For GeSn2Se3 (P-3m1), the shear strain between [11-20] and [0001] giving a mean nearest-neighbour distance of 2.8841 Å within 0.0030 Å is located by calculations with r2SCAN in VASP. Runs can be performed at 0, +1.5, +3 and +4.5 %, and at no other setting.

At +1.5 %, the first run yields 2.9001 Å. Being too high, and with the direction not yet known from one run, the result calls for a second run at 0 %. This gives 2.9175 Å. From a straight line through the two latest runs, the target lies at about +2.9 %. The nearest setting available is +3 %. It gives 2.8826 Å. The deviation from the target is within the tolerance. The search therefore ends.